Goal: the biaxial strain in the (0001) plane that brings the minimum direct gap of AlGa3O6 (R3) to 4.6 eV, within 0.1 eV. Each run is a calculation with HSE06@PBE in GPAW. The structures used here come from earlier relaxations with PBE. The setup allows runs at -1, 0, +1 and +2 %, with no settings in between or beyond these.

Starting at 0 %, the calculation gives 4.8 eV.

This is above the target. To see how the value responds, I run at +1 % as well and get 4.6 eV. This lies within the tolerance of the target, so the search ends here.